The search covers 10 crystals that contain silicon, with the goal of a Young's modulus of 186 GPa to within 6 GPa. Candidates are calculated one by one with PET-OMat-S as implemented in UPET 0.3.1. For each candidate, the volume per atom has already been calculated. These values are given in the table that follows.

| candidate | structure | volume per atom (Å³) |
|---|---|---|
| Lu3Mn3Ga2Si | P-6 | 18.296 |
| Ti2NiPdSi2 | P2_1/m | 14.068 |
| TiNi6Si4 | P-6m2 | 11.987 |
| Co2Pt2SiGe | P3m1 | 13.996 |
| Ta2V2Si7Ge | Imm2 | 14.173 |
| Ni2SiGe | Pmn2_1 | 12.866 |
| SiGePb | Imma | 28.173 |
| HfTaSi | P3_212 | 17.782 |
| Hf4Ti3IrSi8 | Pm | 15.892 |
| Si3Pb2 | C2/m | 27.713 |

Earlier results for crystals that contain silicon show that those with a larger volume per atom mostly have a lower Young's modulus. This guides the choice of candidates.

The search begins with Hf4Ti3IrSi8, and the calculation gives 194 GPa. Because the last result is too high, the search moves to a crystal with a larger volume per atom, namely HfTaSi (17.782 Å³). The result is 189 GPa. Since this result is within the tolerance of the target value, the search among the candidates is complete.